For Ti2O (CdI2 type), we look for the biaxial strain in the (0001) plane that gives a density of 5.020 g/cm³, to within 0.010 g/cm³. Each run is a GFN1-xTB calculation in tblite. The choice is restricted to -4.5, -3, -1.5 and 0 %, since these are the only settings at which a run can be made.

Our first calculation is made at 0 %. It gives 4.938 g/cm³.
So far the value is too low. Physics gives a clear hint here: stretching a crystal usually lowers its density. Following that hint, we move to -3 % and obtain 5.107 g/cm³.
Drawing a straight line through the last two results, we expect the target at roughly -1.5 %. We run at -1.5 %, the closest available setting, and obtain 5.021 g/cm³.
The search is finished, since this value is close enough to 5.020 g/cm³. It took three runs.